Search over shear strain between [11-20] and [1-100] for the mean nearest-neighbour distance of MgTe (wurtzite)

For MgTe (wurtzite), the shear strain between [11-20] and [1-100] giving a mean nearest-neighbour distance of 2.8106 Å, within 0.0005 Å, was sought. The runs used MACE-MPA-0 in MACE. Runs were available for 0, +1.5, +3 and +4.5 %, and only for these.

The search began at +4.5 %, which gave 2.8090 Å. The first run used a setting at one end of the range and gave a value that was too low. The search therefore moved to the only side left and tried +3 %, which gave 2.8116 Å. The search ended without a setting within the tolerance. Settings +3 % and +4.5 %, which were neighbours, gave results on either side of 2.8106 Å. +3 % came closest with 2.8116 Å. Linear interpolation between them placed the target at about +3.6 %.